We search 12 crystals that contain sulfur for a band gap of 1.324 eV within 0.200 eV, running GLLB-SC in GPAW on one candidate after another. Before these runs, PBE relaxes each crystal structure. We have the mean atomic mass for all candidates in advance, as listed here.

| candidate | mean atomic mass (u) |
|---|---|
| MgCd3S4 (P-43m) | 61.2 |
| KTaSO2 (P4/mmm) | 56.8 |
| TiSn3TeS7 (R3m) | 63.0 |
| Si2SeS3 (C2) | 38.6 |
| MgCd3Se2S2 (Cmm2) | 72.9 |
| CdSO4 (Pmn2_1) | 34.7 |
| Zn3Se2S (Imm2) | 64.4 |
| Zn3Te2S (Cm) | 80.6 |
| MgHgS2 (R3m) | 72.3 |
| SrCaTeS (R3m) | 71.8 |
| Pb6Se5S (C2/m) | 139.2 |
| BeSO4 (I-4) | 17.5 |

Among crystals that contain sulfur, those with a higher mean atomic mass mostly have a smaller band gap, according to earlier results. We use this to choose the next candidate. We start with Si2SeS3, which gives 4.880 eV. That is too high, so the next candidate has a higher mean atomic mass: MgCd3Se2S2, at 72.9 u. It gives 2.452 eV. A linear estimate places the target at about 88.8 u in mean atomic mass, so we run Zn3Te2S, whose mean atomic mass of 80.6 u is nearest. The result is 1.192 eV. This crystal satisfies the target of 1.324 eV within the tolerance, and the search closes after three runs.